Runs in SIESTA with AM05 are used to find the biaxial strain in the (001) plane at which the mean nearest-neighbour distance of MgCuSb (half-Heusler) comes to 2.6957 Å, to within 0.0020 Å. No setting other than -1.5, -0.75, 0, +0.75 and +1.5 % can be run.

At 0 %, the first calculation gives 2.6879 Å.

So far the result is too low. It is known that stretching a crystal usually moves its atoms apart. The search therefore moves to +0.75 %, which gives 2.6960 Å.

The result is within the tolerance. The search is complete after two runs.

Between the runs, an interpolation puts exactly 2.6957 Å at about +0.722 %.